To find the biaxial strain in the (11-20) plane that gives TiWGe (P-62m) a volume per atom of 15.56 Å³ (within 0.01 Å³), I ran a series of PBEsol calculations in GPAW 26.7.0. Of all the settings one might want, only -1, -0.5, 0, +0.5 and +1 % can actually be computed.

The first calculation is at 0 % and yields 15.45 Å³. The value so far is too low. Since stretching a crystal usually gives it more volume, the next setting to try is +1 %, which gives 15.59 Å³. Going between 0 % and +1 %, where the target must lie, the run at +0.5 % gives 15.52 Å³. The search ends without a match. Settings +0.5 % and +1 % are neighbours, and their results bracket 15.56 Å³, yet both fall outside the tolerance. Of the two, +1 % comes closest at 15.59 Å³. Interpolating linearly between them puts the target at roughly +0.79 %.